Which of 11 crystals of space group Pm that contain oxygen has a density of 6.2 g/cm³, within 0.1 g/cm³? The density is calculated with PET-MAD-S 1.6 in UPET, one candidate at a time.

The mean atomic mass of each candidate is already known and is listed below.

| candidate | mean atomic mass (u) |
|---|---|
| CuSbS2O8 | 31 |
| ZrWO5 | 51 |
| Zn3CdO4 | 47 |
| TiWO5 | 45 |
| TaNb2AsO10 | 43 |
| ZrHfNb2O8 | 49 |
| ZrCrO5 | 32 |
| ZrMoO5 | 38 |
| MgZn3O4 | 36 |
| ZrTi2Pb3O9 | 64 |
| YGaH2O4 | 28 |

Previous results for crystals of space group Pm that contain oxygen point to a simple pattern. Where the mean atomic mass is higher, the density is mostly higher as well, and the search follows that.

1. Candidate one is ZrMoO5, and it gives 4.7 g/cm³.
2. Below target. Next is ZrWO5, chosen for its higher mean atomic mass (51 u), and it gives 6.2 g/cm³.

That is a match, which ends the search after two runs.